The Fermi velocity of ZnAgPt2 (Pmmm) as a function of biaxial strain in the (100) plane

The aim is to find, by calculation with optB88-vdW in SIESTA, the biaxial strain in the (100) plane for which the Fermi velocity of ZnAgPt2 (Pmmm) equals 7.722 ×10⁵ m/s within 0.020 ×10⁵ m/s. Calculations are available at -2, -1, 0, +1 and +2 % and at no other settings.

The first run, at 0 %, gives 7.807 ×10⁵ m/s. With only one value, and that one above the target, the direction of the next step is not yet known. A run at -2 % is therefore added, giving 7.925 ×10⁵ m/s. According to a straight line through the two most recent results, the target lies at about +1.4 %. Since the nearest setting available is +1 %, the next run is made there and gives 7.713 ×10⁵ m/s. Since this falls within the tolerance, the search is complete.